Locating a chosen band gap among crystals that contain lead

This section searches 11 crystals that contain lead for a crystal with a band gap of 2.386 eV, to within 0.090 eV. Each candidate in turn is calculated in FLEUR with LDA (VWN). Relaxation of the crystal structures had been carried out with PBEsol before the present calculations.

Each candidate's mean atomic mass is known beforehand and appears in the table below.

```json
[
  {"candidate": "SnPb2S3 (P-3m1)", "mean atomic mass (u)": 104.88},
  {"candidate": "ZnPbSe2 (P3m1)", "mean atomic mass (u)": 107.63},
  {"candidate": "HgPb3F8 (Pm-3m)", "mean atomic mass (u)": 81.18},
  {"candidate": "CdSnPbSe3 (Cm)", "mean atomic mass (u)": 112.54},
  {"candidate": "CsPbBr3 (cubic perovskite)", "mean atomic mass (u)": 115.96},
  {"candidate": "CdPb3S4 (R-3m)", "mean atomic mass (u)": 107.78},
  {"candidate": "HfPbO3 (cubic perovskite)", "mean atomic mass (u)": 86.74},
  {"candidate": "HfPb (CsCl type)", "mean atomic mass (u)": 192.84},
  {"candidate": "ZnPbTeSe (R3m)", "mean atomic mass (u)": 119.79},
  {"candidate": "Lu2Pd2Pb (P4/mbm)", "mean atomic mass (u)": 154.00},
  {"candidate": "CdPbTeS (P3m1)", "mean atomic mass (u)": 119.82}
]
```

Among crystals that contain lead, a higher mean atomic mass has mostly gone together with a smaller band gap in earlier results, and the search makes use of this. The search starts with ZnPbTeSe. Its band gap is 0.000 eV. Below the target as it is, this result calls for a crystal with a lower mean atomic mass. The choice falls on HgPb3F8, with 81.18 u, which gives 2.955 eV. Fitting a straight line to the last two results gives about 88.61 u as the mean atomic mass for the target. With 86.74 u, HfPbO3 is the nearest candidate left, and it comes out at 2.371 eV. The crystal sought is therefore this one, found within the tolerance of the target after three runs.